The question in this part is which of 12 crystals that contain iron has a net spin moment per atom of 1.775 μB, within 0.060 μB, where the net spin moment per atom is calculated for one candidate at a time with PBEsol in Quantum ESPRESSO. The following table summarises the density of states near the Fermi level of each candidate as known from earlier calculations.

| candidate | structure | DOS within 0.2 eV of the Fermi level (states/eV per atom) |
|---|---|---|
| Sr2MnFeO6 | P4/mmm | 0.27 |
| BaHfFeO4 | I4mm | 0.29 |
| FeCoSn2 | P2_1 | 0.70 |
| Fe3Ni2 | C2/m | 1.05 |
| MgFePb2O4 | Pmmm | 0.34 |
| Fe4Ni2PdPt | Pmm2 | 0.74 |
| BaFe2PbO6 | P4/mmm | 0.23 |
| GaFe2Au | P4/mmm | 0.75 |
| Fe2NiPtB4 | Pm | 0.36 |
| Fe3Ni2 | R-3m | 1.15 |
| Fe2Ni3S2 | R-3m | 1.04 |
| CdFe2SiO6 | P-3m1 | 0.43 |

Among crystals that contain iron, previous results suggest that when the density of states near the Fermi level is higher, the net spin moment per atom is mostly larger too, so this relation was used to select candidates.

The first candidate is Fe2NiPtB4, whose net spin moment per atom comes out as 0.034 μB. Because the last result is too low, Fe3Ni2 (R-3m) was taken next, as its density of states near the Fermi level of 1.15 states/eV per atom is higher, and the calculation gives 1.851 μB. The last two results give a straight line that reaches the target at a density of states near the Fermi level of roughly 1.12 states/eV per atom, and Fe3Ni2 (C2/m), whose density of states near the Fermi level of 1.05 states/eV per atom is nearest among those left, gives 1.790 μB. This meets the target of 1.775 μB within the tolerance, so the search ends with this crystal after three runs.